This section determines the biaxial strain in the (001) plane at which the mean nearest-neighbour distance of Sr2HfFeO6 (Fm-3m) reaches 2.052 Å, within 0.003 Å. The question is answered by calculations with r2SCAN in VASP. The set of permitted settings comprises -1.6, -0.8, 0, +0.8 and +1.6 % and nothing beyond these.

An initial calculation at 0 % yields 2.075 Å.

It is known that stretching a crystal usually moves its atoms apart. As the value at this stage is too high, the search proceeds to −1.6 %, which gives 2.052 Å.

The value falls within the accepted tolerance, which brings the search to an end after two runs.